Thickness of a film with (0001) faces as a means to set the work function of TiCoO3 (R-3)

The target is a work function of 4.675 eV ± 0.005 eV for TiCoO3 (R-3). The required thickness of a film with (0001) faces is found from PBEsol runs in SIESTA. The accessible settings are restricted to 4.6, 9.2, 13.8 and 18.4 Å.

Starting at 4.6 Å gives 5.375 eV. The opening run at an extreme setting came out too high, which leaves settings on one side only. At 13.8 Å, the value is 4.678 eV. The result lies within tolerance, so the search stops after two runs.